To find the biaxial strain in the (100) plane that gives HfAlTlBi2 (P-4m2) a density of 8.989 g/cm³ (within 0.010 g/cm³), we ran a series of PBEsol calculations in GPAW 26.7.0. Keep in mind that the calculations are available at -2.4, -1.6, -0.8 and 0 % and at no other settings.

At 0 %, the result is 8.905 g/cm³. The current value is too low, and stretching a crystal usually lowers its density. This points to -1.6 % as the next setting. The run gives 9.079 g/cm³. Drawing a straight line through the last two results, the target falls at about -0.77 %. The nearest setting we can use is -0.8 %. It gives 8.993 g/cm³. That meets the target within the tolerance, which ends the search after three runs.

The following table gives each run in turn, in the same order as they were made.

```json
[
  {"strain (%)": 0, "density (g/cm³)": 8.905},
  {"strain (%)": -1.6, "density (g/cm³)": 9.079},
  {"strain (%)": -0.8, "density (g/cm³)": 8.993}
]
```